At which pressure does the width of the top valence band of KBr (rock salt) come to 0.68 eV, within 0.03 eV? We answer this with calculations using PBE in the unnamed code. Runs are possible only at -2, -1, 0, 0.3, 0.7, 1.5, 3, 5, 7.5 and 10 GPa, and the search therefore stays within this set.

We begin with a run at 0 GPa. It gives 0.49 eV. This is too low, and one run does not show which way to go, so we make a second run at 0.7 GPa. It gives 0.54 eV. A linear estimate from the last two runs places the target near 2.66 GPa. We run at 3 GPa, the closest setting available, and obtain 0.66 eV. With this result inside the tolerance around the target of 0.68 eV, the search concludes after three runs.